## Which of the sheets that contain zirconium has the minimum direct gap I was after

Here the goal is a minimum direct gap of 0.714 eV, to within 0.050 eV, among 9 sheets that contain zirconium. I did the calculations one by one with PBE in SIESTA 5.4.2. Earlier calculations give the mean nearest-neighbour distance of each candidate, listed in the table below.

| candidate | mean nearest-neighbour distance (Å) |
|---|---|
| ZrS2 | 2.578 |
| ZrSn3S8 | 2.608 |
| ZrTeSe | 2.804 |
| ZrPtSe4 | 2.605 |
| ZrSnS4 | 2.585 |
| Zr2TeSe3 | 2.731 |
| Zr2HfTeSe5 | 2.722 |
| Zr2BrN2Cl | 2.383 |
| ZrPtSe2S2 | 2.509 |

Earlier results for sheets that contain zirconium suggest that the minimum direct gap is mostly smaller when the mean nearest-neighbour distance is larger. That guided my choice.

I started with Zr2TeSe3, which gives 0.400 eV. That is too low. The next candidate has a smaller mean nearest-neighbour distance. It is ZrSn3S8, at 2.608 Å, and it gives 0.725 eV. So this crystal is the answer, after two runs.